Finding a chosen defect formation energy among zirconium vacancies

The aim is to find, among 16 zirconium vacancies, a crystal whose defect formation energy is 15.408 eV, to within 0.600 eV. Candidates are calculated one after the other using MACE-MPA-0 in MACE 0.3.16. Earlier calculations already give the outward shift of the neighbours for every candidate, as listed here.

| candidate | crystal structure | defect | mean outward shift of neighbours (Å) |
|---|---|---|---|
| Li2ZrN2 | P-3m1 | Zr vacancy, cell of 44 atoms | 0.16 |
| ZrHf3N4 | Cmmm | Zr vacancy, cell of 31 atoms | 0.03 |
| ZrNi2 | cubic Laves | Zr vacancy, cell of 23 atoms | −0.07 |
| ZrAs | rock salt | Zr vacancy, cell of 31 atoms | −0.14 |
| ZrHf2CN2 | P-3m1 | Zr vacancy, cell of 23 atoms | 0.08 |
| Zr2Ti3 | Cm | Zr vacancy (next to 6 Ti and 6 Zr), cell of 29 atoms | −0.12 |
| ZrTaC2 | R-3m | Zr vacancy, cell of 27 atoms | 0.06 |
| Zr | hcp | Zr vacancy, cell of 35 atoms | 0.00 |
| ZrP | rock salt | Zr vacancy, cell of 31 atoms | −0.10 |
| ZrHf3O8 | P-4m2 | Zr vacancy, cell of 47 atoms | 0.25 |
| ZrWN2 | P-6 | Zr vacancy (6-fold site), cell of 35 atoms | −0.09 |
| ZrTaNb2N4 | P-6m2 | Zr vacancy, cell of 31 atoms | 0.02 |
| Ba2ZrSnO6 | Fm-3m | Zr vacancy, cell of 39 atoms | 0.09 |
| ZrGeTe4 | Cmc2_1 | Zr vacancy, cell of 35 atoms | 0.02 |
| Zr2HfSnS8 | C2/m | Zr vacancy, cell of 23 atoms | −0.20 |
| ZrHfMo4 | F-43m | Zr vacancy, cell of 23 atoms | −0.02 |

In earlier results for zirconium vacancies, the ones with a larger outward shift of the neighbours mostly had a higher defect formation energy as well. This serves as a guide for the search. A first calculation for the Zr vacancy in ZrHf3N4 yields a defect formation energy of 2.092 eV. That is below the target. Next comes the Zr vacancy in Li2ZrN2, with a larger outward shift of the neighbours of 0.16 Å, and it gives 9.766 eV. Too low. Moving to a larger outward shift of the neighbours, the next choice is the Zr vacancy in ZrHf3O8 (0.25 Å), which yields 15.562 eV. This crystal is within the tolerance, and the search is complete.